Tuning the uniaxial stress of MgPbSeS (R3m) through the strain along [0001] under uniaxial stress

I ask at which strain along [0001] under uniaxial stress the uniaxial stress of MgPbSeS (R3m) reaches -0.906 GPa, within 0.200 GPa, and answer this with PET-OMat-S calculations in UPET. Only the settings -2.4, -1.2, +1.2 and +2.4 % could be computed, so the answer has to be chosen from among them.

I start at +1.2 % and obtain 0.892 GPa.

At this point my result was too high. It is known that more stretching needs more tensile stress, so the next setting I chose was -2.4 %, and it yielded -1.677 GPa.

Following a straight line through the last two runs, the target should lie near -1.3 %. The nearest available setting, -1.2 %, gives -0.857 GPa.

This matches the target of -0.906 GPa within the tolerance, so I stopped the search after three runs.